# Searching crystals that contain selenium for a wanted volume per atom

This section looks for a crystal among 13 crystals that contain selenium whose volume per atom is 22.78 Å³, give or take 0.40 Å³. Candidates are calculated one by one with LDA in VASP. The candidates and their known mean atomic mass are as follows.

| candidate | structure | mean atomic mass (u) |
|---|---|---|
| Pb4Te2SeS | C2/m | 149.38 |
| Sc2ZrAs2Se2 | Pmmm | 69.85 |
| AlInSe2 | P4/mmm | 74.94 |
| Si4Se7S | P3m1 | 58.10 |
| SnTeSe | P6_3mc | 108.43 |
| In2SeS | P3m1 | 85.17 |
| GaIn3Te2Se2 | P3m1 | 103.42 |
| NbSe2 | P6_3/mmc | 83.62 |
| Li2MgSiSe3S | Cm | 41.91 |
| Cu2Se | antifluorite | 68.69 |
| ZnAg2SiSe4 | I-4 | 78.14 |
| Ca2TiNbSe6 | P-3m1 | 69.48 |
| Zn3BeSe4 | P-43m | 65.13 |

Among crystals that contain selenium, earlier results indicate that the mean atomic mass and the volume per atom tend to rise together. This is used to guide the choice. Our first calculation, for Li2MgSiSe3S, yields 21.42 Å³. That is too low, so we turn to a crystal with a higher mean atomic mass: Si4Se7S, whose mean atomic mass is 58.10 u. It gives 20.28 Å³. Contrary to expectation, Si4Se7S takes us further from the target. The mean atomic mass is evidently not the whole story, and the search continues. With the result below the target, we try AlInSe2, whose mean atomic mass of 74.94 u is higher. Its result is 21.87 Å³. The last two results, joined by a straight line, suggest a mean atomic mass of about 84.58 u. The closest remaining match is In2SeS, with 85.17 u, giving 26.38 Å³. From a linear estimate based on the last two results, the target lies at a mean atomic mass of about 77.00 u. Among those left, ZnAg2SiSe4 is nearest (78.14 u) and gives 22.81 Å³. That settles it: this is the crystal the search set out to find.